### The pressure at which HfMoN2 (P-6m2) reaches a target mean nearest-neighbour distance

The question here is which pressure sets the mean nearest-neighbour distance of HfMoN2 (P-6m2) to 2.1594 Å, within 0.0010 Å, and we answer it with PBEsol calculations in VASP 6.6.1. Only the settings 0, 5, 10 and 15 GPa are open to calculation.

The search begins at 10 GPa, where the result is 2.1691 Å. The value so far is too high. Since pressure usually brings the atoms closer together, the next run moves to 15 GPa, which gives 2.1598 Å. This lies within the tolerance of the target, so the search ends.